### Matching a target volume per atom among crystals that contain germanium

Among 11 crystals that contain germanium, we look for a crystal whose volume per atom equals 10.8 Å³ within 0.5 Å³. Each candidate is calculated in turn with PBE in VASP 6.6.1. Each candidate's mean atomic mass, known in advance, appears in the table below.

| candidate | structure | mean atomic mass (u) |
|---|---|---|
| Si3Ge4Sn | Cc | 62 |
| Ge4Bi3SbTe10 | Pm | 129 |
| MgCdGe2O6 | R3 | 38 |
| In2Co21Ge6 | Fm-3m | 66 |
| Tb2MnGe2 | C2/m | 104 |
| InNi4Ge | P-6m2 | 70 |
| TiPd3Si3Ge | Pm | 66 |
| GePbB12 | P4/mmm | 29 |
| Ti2V2Ni4Ge7 | I4/mmm | 63 |
| Sc2GeSe3S | Imm2 | 62 |
| AlCo4Ge | P-6m2 | 56 |

In earlier results for crystals that contain germanium, the volume per atom is mostly larger where the mean atomic mass is higher. This guides which candidate we examine next. The first candidate, Tb2MnGe2, gives 21.0 Å³. Being above the target, this points to a crystal with a lower mean atomic mass, and In2Co21Ge6, at 66 u, yields 12.9 Å³. A linear estimate from the last two points suggests a mean atomic mass near 56 u. The closest remaining candidate is AlCo4Ge, at 56 u, giving 11.6 Å³. To bring the value down, we select MgCdGe2O6, whose mean atomic mass of 38 u is lower, and obtain 10.9 Å³. With this result, the search finds the crystal that matches the target of 10.8 Å³.